We have been determining, by calculation with MACE-MPA-0 in MACE, which share of Sn replaced by Zr gives Si2GeSn3N8 (Pm) a density of 4.598 g/cm³ to within 0.040 g/cm³. The calculations could only be carried out at 0, 33.3, 66.7 and 100 %, so the answer has to be read from these settings.

The first run, at 0 %, gave 5.121 g/cm³.

After the first run, made at an extreme of the range, came out too high, the direction of the search was fixed, and the following run at 33.3 % produced 4.882 g/cm³.

Following a straight line through the previous two results, we expected to meet the target at about 73 %. The closest available setting, 66.7 %, gave 4.587 g/cm³.

The result matches the target of 4.598 g/cm³ within the tolerance, and with three runs made the search was finished.